We want to find the pressure at which BaF2 (fluorite) has a lattice parameter a of 6.16 Å, with a tolerance of 0.01 Å. To do this, we run PBE+D3(BJ) calculations in GPAW at several settings. Keep in mind that the search is limited to the settings 0, 2, 4, 6 and 8 GPa, because runs can only be carried out at these.

The first run, at 0 GPa, gives 6.23 Å. The result so far is too high. Since pressure usually shortens the lattice parameters, the next setting should lie on the side that corrects this, so we ran 4 GPa, which gave 6.11 Å. A linear estimate from the last two runs puts the target at roughly 2.3 GPa. The nearest setting available is 2 GPa, and the run there yields 6.16 Å. That is close enough to the target of 6.16 Å, and no further runs were needed. In total the search took three runs.